## Searching among crystals of space group P4/mmm that contain platinum for a target mean nearest-neighbour distance

Using optB86b-vdW in VASP 6.6.1, we calculate the mean nearest-neighbour distance of 9 crystals of space group P4/mmm that contain platinum one at a time until one comes to 2.6228 Å, within 0.0080 Å. The table below gives the known mean atomic mass of each candidate.

```
candidate,mean atomic mass (u)
NiPt2Sn,141.9
FeNiPt2,126.2
NiCu2Pt,95.2
Al2CuPt3,117.1
VPt,123.0
Mn2CoPt,91.0
AgPt,151.5
Fe2PdPt,103.3
MnFePt6,160.2
```

For crystals of space group P4/mmm that contain platinum, previous results suggest that the mean nearest-neighbour distance is mostly larger where the mean atomic mass is higher. The choice is guided by this.

We calculate FeNiPt2 first and obtain 2.6502 Å.

To bring the value down, we pick Al2CuPt3, whose mean atomic mass of 117.1 u is lower. This yields 2.6214 Å.

Since the result lies within the tolerance, this is the crystal sought and no further candidates need checking.